Exercise: searching crystals of space group P4mm for a wanted elastic constant C44

Exercise: which of 12 crystals of space group P4mm has an elastic constant C44 of 61.46 GPa, within 5.00 GPa? The elastic constant C44 is calculated with SevenNet-l3i5 in SevenNet, one candidate at a time. The table lists the volume per atom for each candidate. These values come from earlier calculations.

| candidate | volume per atom (Å³) |
|---|---|
| SrTaNO2 | 13.72 |
| SrZrNi4Si4 | 14.85 |
| Ti2Ga2GeSn | 17.97 |
| Ba2CoNiSe4 | 24.71 |
| Co3Ni3Pt2 | 12.09 |
| Ti3NbCN3 | 10.14 |
| AlCoNiRe | 12.39 |
| Mg2ZnGeO4 | 12.27 |
| Mg2MnZnO4 | 10.24 |
| MnAlCoNi | 11.66 |
| SmB5C | 9.74 |
| MnCdFePb | 18.28 |

To choose, we look at earlier results for crystals of space group P4mm. There, a lower elastic constant C44 mostly goes with a larger volume per atom. First we calculate AlCoNiRe. This gives 107.77 GPa. This is too high. So we pick a crystal with a larger volume per atom: Ti2Ga2GeSn, with 17.97 Å³. It gives 21.83 GPa. A linear estimate from the last two results gives a volume per atom of about 15.40 Å³. Among the crystals left, SrZrNi4Si4 is nearest, at 14.85 Å³. There we get 47.83 GPa. The last two results define a straight line. On it, the target falls at a volume per atom of about 13.21 Å³. SrTaNO2 comes closest, with 13.72 Å³, and gives 82.85 GPa. After four runs, the search ends without a match for 61.46 GPa. The volume per atom we need lies between 13.72 Å³ and 14.85 Å³. This follows from the results and the rule that guided the search. No untried candidate lies in that window. The closest value we found was 47.83 GPa, for SrZrNi4Si4.